### Tuning the lattice parameter c of ZrHfO4 (R-3m) through the pressure

The aim of this part of the work was to locate the pressure for which the lattice parameter c of ZrHfO4 (R-3m) equals 17.547 Å within a tolerance of 0.009 Å. The calculations were carried out with PET-OMat-S in UPET. Since runs are possible only at 0, 2, 4, 6 and 8 GPa, the answer is restricted to these values.

Starting at 0 GPa, we obtain 17.648 Å. It is known that pressure usually shortens the lattice parameters. As the current result was too high, this pointed to 2 GPa as the next setting, and the run there gave 17.599 Å. A straight line through the last two results reaches the target at about 4.1 GPa. The nearest available setting is 4 GPa, which gives 17.553 Å. This value lies within the tolerance, so the search was complete after three runs.